Searching among films that contain mercury for a chosen ionisation energy

Which of 12 films that contain mercury has an ionisation energy of 6.518 eV, within 0.200 eV? The ionisation energy is calculated with HSE06@PBE in GPAW, one candidate at a time. The crystal structures used here had previously been relaxed with PBEsol.

For each candidate, the band gap is already known from previous calculations:

| candidate | crystal structure | film | band gap (eV) |
|---|---|---|---|
| ZnCdHgS3(11-20) | P3m1 | 8.0 Å | 2.43 |
| Hg3SeS2(110) | – | 12 Å, Se at the surface | 1.03 |
| Zn5Cd3Hg2O10(11-20) | – | 8 Å, Hg at the surface | 2.30 |
| Zn2HgTe2Se(100) | Imm2 | 4.3 Å | 2.39 |
| CsHgSe(001) | – | 7 Å, Cs at the surface | 1.59 |
| Hg2P3Cl(001) | C2/c | 11.2 Å | 0.55 |
| Cd2HgSe2S(100) | Imm2 | 6.4 Å | 2.00 |
| Cd2HgF6(100) | Immm | 7.7 Å | 4.13 |
| ZnCd3HgTe5(010) | Cm | 6.8 Å | 2.09 |
| CaHgF4(100) | Cmmm | 10.9 Å | 3.86 |
| Hg5Te3S2(110) | – | 12 Å, S at the surface | 0.48 |
| RbHgSe(001) | – | 7 Å, Rb at the surface | 1.53 |

For films that contain mercury, earlier work suggests a general tendency: where the band gap is larger, the ionisation energy is mostly higher as well. The search makes use of this. The search starts with RbHgSe(001), which gives 3.180 eV. Too low, then. Moving to a larger band gap leads to CaHgF4(100) (3.86 eV), for which the calculation returns 9.379 eV. Linear estimation gives a band gap of about 2.78 eV for the target. Among the candidates left, ZnCdHgS3(11-20) lies nearest at 2.43 eV, and its result is 6.578 eV. This crystal fulfils the requirement, and no further candidates need to be examined.